Target effective hole mass: a search over crystals of space group R-3m that contain nitrogen

Target: an effective hole mass of 0.421 mₑ, within 0.010 mₑ, among 10 crystals of space group R-3m that contain nitrogen. Candidates are computed one by one using PBE in SIESTA. Relaxation of the structures was done earlier with PBEsol.

From earlier calculations, the candidates have the following band gaps:

```
candidate,band gap (eV)
Sc2Al2InN5,0.863
Y4InN5,0.681
Sc4InN5,0.453
SiGe5N8,2.179
ScAl2GaN4,1.234
Y2AlIn2N5,1.416
Y2In3N5,1.201
Al4InN5,2.880
Y2Al3N5,0.547
YScGa2N4,0.660
```

Earlier results show that, for crystals of space group R-3m that contain nitrogen, the effective hole mass is mostly larger when the band gap is larger. This guides which candidate comes next.

First up is Sc2Al2InN5: 0.622 mₑ. Since the value is too high, we pick Sc4InN5 with its smaller band gap (0.453 eV) and obtain 0.398 mₑ. A straight line through the last two results puts the target at a band gap of about 0.495 eV. Closest among those left is Y2Al3N5 (0.547 eV), which gives 0.426 mₑ. The result is within tolerance, so this is the crystal sought, and the search ends after three runs.